At which share of O replaced by Cl does the lattice parameter c of ReWO6 (P4/mmm) attain 3.849 Å, within a tolerance of 0.004 Å? This question is addressed by PBEsol calculations in VASP. Calculations could be carried out only at 0, 4.17, 8.33 and 16.67 %.

We begin at 16.67 %, which gives 4.697 Å. A result that is too high at the outermost setting leaves only one direction open. The subsequent run therefore used 8.33 %, for which the value was 3.860 Å. The change was in the correct direction yet insufficient. Continuing to 0 % yields 3.786 Å. Since the target is bracketed by the runs at 0 % and 8.33 %, an intermediate setting, 4.17 %, is chosen. It yields 3.840 Å. The search concludes without a suitable setting. Between the neighbouring settings 4.17 % and 8.33 % the result passes through the target of 3.849 Å, yet neither value is within the tolerance. Of the two, 4.17 % comes closest, with 3.840 Å, and a linear estimate places the target at roughly 6.0 %.

All runs described above are collected in the table below, in chronological order.

```
share replaced (%)  c (Å)
16.67               4.697
8.33                3.860
0                   3.786
4.17                3.840
```